### A search of crystals that contain gallium for a given band gap

The search covers 9 crystals that contain gallium for a band gap of 7.76 eV ± 0.30 eV. Each candidate is calculated separately with HISS in the unnamed code.

Mean atomic mass is already known for each candidate:

| candidate | structure | mean atomic mass (u) |
|---|---|---|
| GaNi9Ge2 | P-3m1 | 62 |
| Ba6AlGaO10 | I-42m | 60 |
| Li3AlGa2O6 | P-31m | 24 |
| Ga2CuAgTe2Se2 | C2 | 91 |
| Al2GaIn2P5 | R3m | 51 |
| ScGaO3 | R-3c | 33 |
| Ga2Ag2TeSe3 | C2 | 90 |
| AlGa2Cd3Bi3Te3 | Cm | 126 |
| AlGaIn2Se4 | I-42m | 80 |

For crystals that contain gallium, earlier results link a higher mean atomic mass to a smaller band gap in most cases. This trend guides which candidate comes next.

Starting with AlGa2Cd3Bi3Te3, the calculated band gap is 0.16 eV. To raise the value, Al2GaIn2P5 (mean atomic mass 51 u, so lower) is tried: 2.22 eV. The result is below target. Next is Li3AlGa2O6, with a lower mean atomic mass of 24 u, giving 7.77 eV. That meets the target within the tolerance. This crystal is the one sought, and the search ends here.